**Finding a crystal with a chosen volume per atom among crystals that contain niobium**

Our task is to find, among 13 crystals that contain niobium, a crystal with a volume per atom of 15.7 Å³, within 0.2 Å³. Each candidate gets its own r2SCAN calculation in VASP 6.6.1.

For each candidate, the mean atomic mass is already known. Here it is:

```
candidate           structure  mean atomic mass (u)
NbAlC2                 P4/mmm                  36.0
TaNbO5                   Immm                  50.6
Ta3NbP4                    C2                  95.0
Nb12BiSb3                Fm-3                 105.6
NbW2Si4Ge2               Fmm2                  79.8
Sr3HfTaNbO9              Amm2                  57.3
Nb4C3N                   Pmm2                  52.7
NbRh6Mo                 P-6m2                 100.8
CaNbVO6                   P-1                  31.1
LiNbO3       cubic perovskite                  29.6
Nb2SiN                 P4/mmm                  57.0
NbH2                 fluorite                  31.6
Ti2NbRu3               P4/mmm                  82.0
```

We lean on a trend from earlier results. In crystals that contain niobium, the ones with a higher mean atomic mass mostly show a larger volume per atom, and that tells us where to look. We start with LiNbO3, and its volume per atom comes out at 12.2 Å³. Since we're below the target, we try Sr3HfTaNbO9, with its higher mean atomic mass of 57.3 u. It gives 13.4 Å³. The result is below the target, so we go for a higher mean atomic mass. With Ti2NbRu3, at 82.0 u, we get 14.9 Å³. The linear estimate from our last two results points to a mean atomic mass of about 95.2 u. We take Ta3NbP4, nearest at 95.0 u, and get 15.8 Å³. That is the one we want, so we stop the search after four runs.